Which biaxial strain in the (001) plane gives MgCd2SnO4 (Pmm2) the wanted strain normal to the plane

This search sought the biaxial strain in the (001) plane giving MgCd2SnO4 (Pmm2) a strain normal to the plane of -1.288 %, within 0.300 %. All runs used PBE with VASP 6.6.1. Runs were possible only at -1.6, -0.8, +0.8 and +1.6 %.

A first calculation at -1.6 % returned 2.535 %. It is known that a crystal that is stretched in a plane usually gets thinner across it. Because the current value was too high, -0.8 % was chosen next. It gave 1.273 %.

From a straight line through the last two points, the target lay at about +0.82 %. A run at the nearest available setting, +0.8 %, returned -1.310 %. The tolerance was met at this point, and the search for -1.288 % was complete.